This record asks which of 12 crystals of space group R3m has a minimum direct gap of 1.56 eV, to within 0.10 eV. The minimum direct gap is calculated for one candidate at a time with PBE0 in the unnamed plane-wave code. The crystal structures had been relaxed beforehand with PBE, not with the method used for these calculations.

The mean atomic mass of each candidate is already known and is listed below.

```
candidate	mean atomic mass (u)
Al2Ga3Sb5	87.2
InAlN2	42.5
Al2Ga3P5	41.8
Al2Ga3As5	63.8
Ga3InSb4	101.4
ScZnTlO4	54.1
Cd3Hg2SeS4	94.6
ZnAlInO4	38.7
AlInAs2	72.9
SiSn	73.4
ZnAlTlO4	51.5
Al4In3Sb4As3	83.2
```

Among crystals of space group R3m, a higher mean atomic mass has mostly gone with a smaller minimum direct gap in earlier results. The search used this as a guide. InAlN2 is calculated first and gives 2.50 eV. As the result exceeds the target, the next candidate has a higher mean atomic mass. Al2Ga3As5 (63.8 u) yields 2.01 eV. On a linear estimate the target corresponds to a mean atomic mass of about 83.4 u. Among those left, Al4In3Sb4As3 lies closest with 83.2 u. Its result is 0.68 eV. Taking the last two results as points on a straight line places the target at a mean atomic mass near 70.4 u. With 72.9 u, AlInAs2 is the nearest remaining candidate. It gives 1.71 eV. Draw a straight line through the last two results. It reaches the target near a mean atomic mass of 74.4 u. The closest remaining candidate is SiSn (73.4 u), and it gives 1.56 eV. That matches 1.56 eV closely enough, so the search stops after five runs.